**Searching among crystals of space group Cmcm that contain hydrogen for a crystal with a chosen formation energy**

Among 10 crystals of space group Cmcm that contain hydrogen, one with a formation energy of −0.38 eV/atom within 0.03 eV/atom is sought. The calculations use LDA in CP2K, one candidate at a time.

Each candidate's volume per atom, taken from earlier calculations, appears in the following table.

| candidate | volume per atom (Å³) |
|---|---|
| TiHS2 | 14.247 |
| CoHSe2 | 15.789 |
| GeH4 | 7.771 |
| MnHSe2 | 17.119 |
| CrHSe2 | 17.660 |
| CoHS2 | 13.131 |
| SiH4 | 6.673 |
| CoSnH3 | 9.595 |
| NiSnH3 | 10.656 |
| SnH4 | 9.903 |

Guiding the choice is a rule from earlier results for crystals of space group Cmcm that contain hydrogen: as volume per atom rises, formation energy mostly falls.

For the first candidate, CoHS2, the formation energy comes out at −0.50 eV/atom. The value lies below the target. A candidate with a smaller volume per atom is needed. SnH4, at 9.903 Å³, gives 0.07 eV/atom. Since the result is too high, NiSnH3 is chosen next for its larger volume per atom of 10.656 Å³, and it gives 0.01 eV/atom. After three runs, the search has not found the wanted crystal. The results so far, together with the rule that guided the search, place its volume per atom between 10.656 Å³ and 13.131 Å³, yet none of the untried candidates falls in that range. The closest result came from CoHS2, with −0.50 eV/atom.